Among 11 crystals of the CdI2 type, the search is for a crystal with a maximum zone-centre phonon frequency without LO shift of 206.83 cm⁻¹, within 9.00 cm⁻¹, and the candidates are taken one by one and calculated with rev-vdW-DF2 using CP2K 2026.2. As a starting point, the table below collects the volume per atom of each candidate, as obtained in earlier calculations.

| candidate | volume per atom (Å³) |
|---|---|
| BaSn2 | 36.640 |
| TiS2 | 18.820 |
| PdTe2 | 25.798 |
| BaGe2 | 28.633 |
| PtSe2 | 20.921 |
| NbS2 | 19.238 |
| SnS2 | 23.183 |
| VS2 | 16.839 |
| CoTe2 | 23.559 |
| NbSe2 | 21.951 |
| IrSe2 | 20.236 |

Earlier results for crystals of the CdI2 type show that those with a larger volume per atom mostly have a lower maximum zone-centre phonon frequency without LO shift, and this trend guides the choice of candidates.

The first crystal calculated is NbS2, which gives 392.86 cm⁻¹.

The result lies above the target, so the next candidate should have a larger volume per atom. This is BaGe2, whose volume per atom is 28.633 Å³, and it yields 195.41 cm⁻¹.

Drawing a straight line through the two most recent results places the target near a volume per atom of 28.090 Å³, so PdTe2, the closest of those left at 25.798 Å³, is calculated next and yields 178.74 cm⁻¹.

With PdTe2, the result moves away from the target rather than towards it, indicating that the volume per atom is not the whole story. The search continues with the remaining candidates. With the value too low, the next choice is CoTe2, which has a smaller volume per atom of 23.559 Å³ and gives 204.60 cm⁻¹.

It follows that this is the crystal being looked for, found after four runs.